Screening crystals that contain phosphorus for a target maximum zone-centre phonon frequency without LO shift

Using UPET 0.3.1 with PET-OMAD-S, I determine which of 9 crystals that contain phosphorus has a maximum zone-centre phonon frequency without LO shift of 404 cm⁻¹, to within 20 cm⁻¹, by calculating one candidate after another.

Before starting, I collect the known mean nearest-neighbour distance of each candidate from earlier calculations in a table.

```
candidate           mean nearest-neighbour distance (Å)
Sr6GaP5 (P6_3/mcm)                                2.749
Cu3Hg3P4 (P-43m)                                  2.498
Al3PN2 (P3m1)                                     1.970
GaIn2Sb2P (I-4m2)                                 2.617
Al3InP4 (Pm)                                      2.383
Ga4B3P7 (Cm)                                      2.095
TaNb2P3 (Cc)                                      2.514
TaNb3P4 (C2)                                      2.516
Ga3AsP2 (Imm2)                                    2.367
```

Guide for the search: among crystals that contain phosphorus, earlier results show that a larger mean nearest-neighbour distance mostly comes with a lower maximum zone-centre phonon frequency without LO shift.

I begin with Ga4B3P7 and obtain a maximum zone-centre phonon frequency without LO shift of 695 cm⁻¹.

The value is above the target. I move to TaNb3P4, whose mean nearest-neighbour distance is larger (2.516 Å), and obtain 391 cm⁻¹.

The result is close enough to 404 cm⁻¹, so this crystal is my answer.